## Finding the share of Fe replaced by Co at which Fe3NiB2 (Fmm2) reaches a target volume per atom

To locate the share of Fe replaced by Co at which Fe3NiB2 (Fmm2) attains a volume per atom of 9.004 Å³ within 0.020 Å³, we performed PET-OMat-S calculations in UPET at several settings. Runs are available at 0, 33.3, 66.7 and 100 % and at no other setting.

A first calculation at 100 % gives a value of 8.659 Å³.

With the first run placed at the outermost setting and its result below the target, every remaining candidate lies on one side. The next step is 33.3 %, and it gives 8.895 Å³.

Drawing a straight line through the two most recent results, we estimate that the target is reached near 2 %. We therefore run at 0 %, the closest available setting, and obtain 8.995 Å³.

The run at 0 % gives 8.995 Å³, which is within the tolerance, so the search is complete after three runs.

All calculations made in the course of this search appear in the table below, in the order in which they were run.

| share replaced (%) | volume per atom (Å³) |
|---|---|
| 100 | 8.659 |
| 33.3 | 8.895 |
| 0 | 8.995 |